This search goes through 9 crystals that contain silver, one at a time, until one shows a transverse speed of sound of 1.760 km/s within 0.040 km/s. Method: PET-OMat-S in UPET 0.3.1. Volume per atom of each candidate, from earlier calculations:

| candidate | structure | volume per atom (Å³) |
|---|---|---|
| CoCuAgPt | Pmmm | 14.20 |
| MgAg | CsCl type | 18.53 |
| MgScAg2 | Heusler | 19.31 |
| Al2CuAg | Imm2 | 15.20 |
| Ni3CuAg2 | P3m1 | 13.36 |
| Cs2Ag2IBr5 | Fmm2 | 36.64 |
| Ag3BrCl2 | Immm | 22.97 |
| Cu5AgSn6 | R-3 | 20.28 |
| Mg3Ag2Se4 | P-43m | 25.91 |

For crystals that contain silver, earlier calculations found a lower transverse speed of sound mostly where the volume per atom is larger. The next candidate is picked on that basis. Starting with Ni3CuAg2: 2.205 km/s. The value lies above the target. A larger volume per atom is called for, and MgScAg2, at 19.31 Å³, gives 1.947 km/s. A linear estimate from the last two results points to a volume per atom near 23.62 Å³. The closest remaining candidate is Ag3BrCl2, at 22.97 Å³, which gives 1.179 km/s. The last two results give a linear estimate of about 20.20 Å³ for the volume per atom. Among the remaining crystals Cu5AgSn6 is closest, at 20.28 Å³. It gives 1.757 km/s. This is the crystal sought, and the search ends.